# Which of the crystals of space group R3m reaches the wanted band gap

The aim here is to find which of 14 crystals of space group R3m has a band gap of 1.426 eV within 0.050 eV, calculating the band gap with PBEsol+D3 in GPAW for one candidate at a time.

The following table gathers the mean nearest-neighbour distance of the candidates, taken from earlier calculations.

| candidate | mean nearest-neighbour distance (Å) |
|---|---|
| AlGaSbAs | 2.5015 |
| Ga2AsP | 2.3850 |
| Ga2TeSe | 2.4901 |
| AlGaAsP | 2.3815 |
| Al2PBr | 2.4782 |
| LiGaS2 | 2.3773 |
| ZnAlAsSe | 2.4089 |
| Hg2AsI | 2.6605 |
| GaTlTeSe | 2.6352 |
| InSe | 2.6267 |
| GaInSe2 | 2.5414 |
| BiAsTeSe2 | 2.7892 |
| InBiTeSe2 | 2.8265 |
| BiSbTeSe2 | 2.8864 |

Among crystals of space group R3m, a larger mean nearest-neighbour distance has mostly gone along with a smaller band gap in earlier results, which served as a guide in this search. InBiTeSe2 is taken first, and its band gap comes to 0.310 eV. The value is too low, which points to a crystal with a smaller mean nearest-neighbour distance, and ZnAlAsSe, whose mean nearest-neighbour distance is 2.4089 Å, yields 1.443 eV. This is the crystal that was sought, and the search ends here.